The task is to find, among 9 crystals that contain palladium, one with a Young's modulus of 151.0 GPa to within 6.0 GPa. I run MACE-MPA-0 in MACE 0.3.16 for one candidate after another.

The table gives the volume per atom of each candidate, taken from earlier calculations.

| candidate | structure | volume per atom (Å³) |
|---|---|---|
| Co3Ni2Pd5 | Cmmm | 13.37 |
| NiPdRu2Si4 | Pm | 13.68 |
| Pd2SiGe | Pmm2 | 14.98 |
| SrPd4Pt | Cmmm | 19.24 |
| Pd3RuSi2Ge2 | Pm | 15.25 |
| PdPt3TeSe3 | Pm | 23.42 |
| PdPt3Bi7Sb | R3 | 26.18 |
| CoNi5Pd2Si8 | Pm | 12.68 |
| Pd3Ir | Cu3Au type | 14.95 |

In earlier results for crystals that contain palladium, the Young's modulus mostly went down when the volume per atom went up. This guides the search.

My first run is for SrPd4Pt, and the result is 120.4 GPa. Too low, so I move to a smaller volume per atom and pick Pd3RuSi2Ge2 (15.25 Å³). The result is 152.7 GPa. This is the crystal I was looking for, so the search ends here.